Finding the pressure that gives Nb3P (I-42m) a target lattice parameter c

For Nb3P (I-42m), find the pressure that gives a lattice parameter c of 4.8959 Å, to within 0.0050 Å. You compute each setting with PBEsol in Quantum ESPRESSO. Only the settings 0, 5, 10 and 20 GPa are available for runs.

A first calculation at 0 GPa gives 4.9565 Å. So far the result is too high. We know that pressure usually shortens the lattice parameters. This tells us which side to search, and the next run uses 10 GPa, which gives 4.8968 Å. That meets the target within the tolerance. The search ends here, after two runs.